This search looks for a formation energy of -0.71 eV/atom, within 0.03 eV/atom, among 11 crystals of space group P-31m that contain nitrogen. Each candidate is calculated in turn with MACE-MPA-0 in MACE.

For each candidate, the mean nearest-neighbour distance is known from previous calculations. These values are shown below.

| candidate | mean nearest-neighbour distance (Å) |
|---|---|
| Mn2N | 1.9419 |
| Ti2CrMo3N6 | 2.1226 |
| HfMo5N6 | 2.1945 |
| V6PN2 | 2.0143 |
| Mo2N | 2.1046 |
| W2N | 2.1221 |
| Mn2FeC6N6 | 1.3743 |
| Hf4CS2N | 2.3693 |
| Cr2N | 1.9212 |
| Zr6C5N | 2.3379 |
| Ta2N | 2.1604 |

Earlier results for crystals of space group P-31m that contain nitrogen show that a larger mean nearest-neighbour distance mostly goes with a lower formation energy. This trend guides the choice of candidates.

We compute Hf4CS2N first and obtain -1.48 eV/atom. This falls short of the target. The next candidate has a smaller mean nearest-neighbour distance. We choose Cr2N, with 1.9212 Å, which yields -0.42 eV/atom. By a linear estimate, the target corresponds to a mean nearest-neighbour distance of about 2.0438 Å. V6PN2, at 2.0143 Å, is the nearest remaining choice. It yields -0.73 eV/atom. It matches -0.71 eV/atom within the tolerance. The search ends after three runs.